Problem: find the strain along [0001] under uniaxial stress for which the volume per atom of CdSnSb2 (P3m1) is 35.91 Å³, within 0.04 Å³. Method: calculations with PBE+rVV10L, carried out in VASP. Only the settings 0, +1, +2 and +3 % are available for the runs, so the answer has to be one of these.

Starting at 0 %, we obtain 35.62 Å³. The value so far is too low. Since stretching a crystal usually gives it more volume, the next setting to try is +1 %, which gives 35.80 Å³. From a straight line through the two latest points, the target should be near +1.6 %. At +2 %, the nearest possible setting, we get 35.99 Å³. The closest result is the one for +2 %, at 35.99 Å³, but it is still outside the tolerance. The target of 35.91 Å³ lies between the results for the neighbouring settings +1 % and +2 %, and a straight line between those two results reaches it at about +1.6 %.